I want to find the pressure at which NaN3 (R-3m) has a lattice parameter a of 3.54 Å, to within 0.02 Å. The runs use PBEsol in CP2K. For reference, the settings that can be run are 0, 1.5, 3 and 6 GPa. Values in between cannot be computed directly.

The first run, at 0 GPa, gives 3.69 Å.

So far the result is too high. It is known that pressure usually shortens the lattice parameters. That points to 3 GPa as the next setting, and it gives 3.51 Å.

The results at 0 GPa and 3 GPa bracket the target. A run at 1.5 GPa, between the two, gives 3.59 Å.

No setting reaches the target of 3.54 Å within the tolerance. The neighbouring settings 1.5 GPa and 3 GPa give results on either side of it, but neither is close enough. The closest is 3 GPa, with 3.51 Å. A straight line between the two results reaches the target at about 2.4 GPa.